**InN (rock salt): finding the strain along [001] under uniaxial stress that gives the wanted minimum direct gap**

Goal: a minimum direct gap of 1.19 eV for InN (rock salt), within 0.01 eV, by adjusting the strain along [001] under uniaxial stress. Calculations: r2SCAN, VASP 6.6.1. The only settings available for runs are -0.75, 0, +0.75 and +1.5 %.

First run: −0.75 %, result 1.26 eV. Since the starting setting was already an extreme one and the result was too high, I could only move in one direction. The next run, with 0 %, gives 1.25 eV.

That step went the right way but not far enough, so I went further, to +1.5 %. It gives 1.12 eV. The linear estimate from the last two points is about +0.69 %. I ran the closest available setting, +0.75 %, and got 1.18 eV. The target of 1.19 eV is met within the tolerance, and the search stops.